We seek the strain along [11-20] under uniaxial stress that brings the volume per atom of Ge (P6_3/mmc) to 24.385 Å³. The tolerance is 0.010 Å³. Calculations use GFN1-xTB in tblite 0.8.0. Calculations are available only at -1, -0.5, 0, +0.5 and +1 %.

At 0 %, the result is 24.347 Å³. So far the value is too low. The next setting is +0.5 %, chosen because stretching a crystal usually gives it more volume. It gives 24.392 Å³. The result lies within the tolerance. The search ends after two runs. An interpolation between the runs places exactly 24.385 Å³ at about +0.422 %.